Finding a crystal with a wanted formation energy among crystals of space group F-43m

Using r2SCAN in the unnamed plane-wave code, we will calculate the formation energy of 15 crystals of space group F-43m one by one until we find one at -3.129 eV/atom, allowing a deviation of 0.100 eV/atom.

To guide the choice, the table below gives the known mean atomic mass for every candidate.

```json
[
  {"candidate": "Fe2PtPb", "mean atomic mass (u)": 128.5},
  {"candidate": "LaZrAlPbO6", "mean atomic mass (u)": 56.0},
  {"candidate": "TiSiO4", "mean atomic mass (u)": 23.3},
  {"candidate": "Li2CdPt", "mean atomic mass (u)": 80.3},
  {"candidate": "CaNdMg4", "mean atomic mass (u)": 46.9},
  {"candidate": "TiMnIrGe", "mean atomic mass (u)": 91.9},
  {"candidate": "BaSrHfTiO6", "mean atomic mass (u)": 54.7},
  {"candidate": "TaRuWMo", "mean atomic mass (u)": 140.5},
  {"candidate": "ZrMnIrGe", "mean atomic mass (u)": 102.8},
  {"candidate": "AlCuWMo", "mean atomic mass (u)": 92.6},
  {"candidate": "HfMnIrGe", "mean atomic mass (u)": 124.6},
  {"candidate": "MnCoIrGe", "mean atomic mass (u)": 94.7},
  {"candidate": "Na4WMoO8", "mean atomic mass (u)": 35.7},
  {"candidate": "BaLiLaTeO6", "mean atomic mass (u)": 50.7},
  {"candidate": "Ga5CuSe8", "mean atomic mass (u)": 74.6}
]
```

Since earlier results for crystals of space group F-43m show that a higher mean atomic mass mostly comes with a higher formation energy, the mean atomic mass gives us a hint about where to look.

First on the list is TaRuWMo, which gives a formation energy of -0.117 eV/atom.

The value lies above the target. A crystal with a lower mean atomic mass is therefore next: LaZrAlPbO6, whose mean atomic mass is 56.0 u. It gives -3.082 eV/atom.

This crystal matches the target, which ends the search after two runs.